I searched 14 crystals that contain indium for a maximum zone-centre phonon frequency without LO shift of 144.0 cm⁻¹, allowing 20.0 cm⁻¹ either way, calculating one candidate at a time with PET-OMat-S in UPET.

From earlier calculations I already have the bulk modulus of every candidate. They are listed here:

```
candidate   structure  bulk modulus (GPa)
Cr4GaIn        P4/nmm              116.84
InCo3NiCu3      P-6m2              145.69
Ga4InSb3P2        R3m               50.63
NaYInAg          P4mm               19.13
Ba2TaInO6      P4/mmm              133.41
In3Ni2Ag         Cmmm               85.22
InNi4           P-6m2              144.33
TiInO3            R3c              117.65
GaIn2TlSb4         Pm               36.88
InAuTeSe          R3m               37.05
In8P3N5          P3m1               84.26
In4SbAs2P          Cm               46.07
TiInN2         P4/mmm              190.67
In4SbP3          P3m1               49.33
```

Among crystals that contain indium, the earlier calculations mostly pair a higher bulk modulus with a higher maximum zone-centre phonon frequency without LO shift. I applied this rule only to crystals that contain indium when choosing the next candidate.

First I calculated In4SbAs2P and got 283.4 cm⁻¹.

The value lies above the target, so I went on to NaYInAg, whose bulk modulus is lower (19.13 GPa). It gave 156.9 cm⁻¹.

Since this result is within the tolerance, I stopped here. This is the crystal the search was for.